Among 11 crystals that contain titanium, we look for one with a maximum zone-centre phonon frequency without LO shift of 383.13 cm⁻¹, within 20.00 cm⁻¹, calculating the maximum zone-centre phonon frequency without LO shift with MACE-MPA-0 in MACE for one candidate at a time. Each candidate's volume per atom is already available from earlier calculations, and we list these values here.

```
candidate      structure  volume per atom (Å³)
TiMo2        cubic Laves                 16.68
TiCuPtMo9           P4mm                 15.55
Sr2TiReO6          Fm-3m                 12.61
ZrTiCu2               Cm                 16.08
SrTiSnPbS6         F-43m                 23.27
TiPt3Si3Ge            Pm                 15.64
TiVSi4              Amm2                 13.49
TiNiGe      half-Heusler                 15.15
MgTiO3              P4mm                 13.12
Zr3HfTi2N6          Amm2                 11.41
ZrHfTiN3            Imm2                 11.27
```

For crystals that contain titanium, earlier results indicate that the maximum zone-centre phonon frequency without LO shift is mostly lower where the volume per atom is larger. We rely on this when choosing candidates. For Zr3HfTi2N6, the first candidate, we obtain 568.20 cm⁻¹. The result exceeds the target, which points to a larger volume per atom. We therefore take TiNiGe (15.15 Å³) and obtain 230.47 cm⁻¹. From a linear estimate based on the last two results, the target corresponds to a volume per atom near 13.46 Å³. The closest remaining candidate is TiVSi4 (13.49 Å³), which yields 417.80 cm⁻¹. None of the candidates left untried has a volume per atom between 13.49 Å³ and 15.15 Å³, which is where the results and the search rule place the crystal we want. We therefore close the search without a match. Of all the crystals computed, TiVSi4 came nearest, at 417.80 cm⁻¹.